The question is which biaxial strain in the (001) plane gives TiSnPb2O6 (Pmm2) an in-plane stress of 1.77 GPa, within 0.30 GPa. It was answered by calculations with PBEsol in VASP 6.6.1. Calculations are available only at the following settings: -1.5, -0.75, +0.75 and +1.5 %.

At -1.5 %, the starting point, the result is -3.04 GPa. The value so far is too low. Since more stretching needs more tensile stress, the next setting to try is +0.75 %, which gives 1.80 GPa. That is close enough to the target of 1.77 GPa, and the search ends.